# Finding the strain along [001] under uniaxial stress that gives Hf4CuAg (C2/m) the density we want

We run VASP with PBEsol on Hf4CuAg (C2/m) and change the strain along [001] under uniaxial stress until the density lands on 12.955 g/cm³, within 0.006 g/cm³. The runs are limited to -3, -2, -1 and 0 %, and nothing in between.

The first run, at 0 %, gives 12.921 g/cm³. Right now we are too low. Here the physics helps: stretching a crystal usually lowers its density. That points us to -2 %, which gives 13.001 g/cm³.

A straight line through the last two runs hits the target at about -0.9 %. The nearest setting we can use is -1 %, and it gives 12.959 g/cm³. We are within the tolerance now, so we can stop. In total it takes three runs.